Search among crystals of space group Fm-3m that contain molybdenum for a target shear modulus

This report covers a search among 9 crystals of space group Fm-3m that contain molybdenum for a shear modulus of 106.9 GPa within 3.0 GPa. Each candidate is calculated separately with PBE in VASP 6.6.1.

The candidates and their volumes per atom, as obtained in earlier calculations, are listed here.

| candidate | volume per atom (Å³) |
|---|---|
| Cr3Mo | 12.7 |
| AlMo3 | 15.5 |
| Sr2MgMoO6 | 12.7 |
| TaMo3 | 16.3 |
| InMo3 | 16.9 |
| Ta3Mo | 17.5 |
| Cs2MoCl6 | 32.9 |
| NbMo3 | 16.3 |
| CrMo3 | 14.8 |

Guiding rule, from earlier results for crystals of space group Fm-3m that contain molybdenum: the volume per atom and the shear modulus mostly move in opposite directions, so a larger volume per atom points to a lower shear modulus.

Run 1: CrMo3, 117.1 GPa. Too high. Moving to a larger volume per atom, TaMo3 (16.3 Å³) is calculated and yields 107.3 GPa. The value agrees with 106.9 GPa within tolerance, which identifies this crystal as the one being searched for.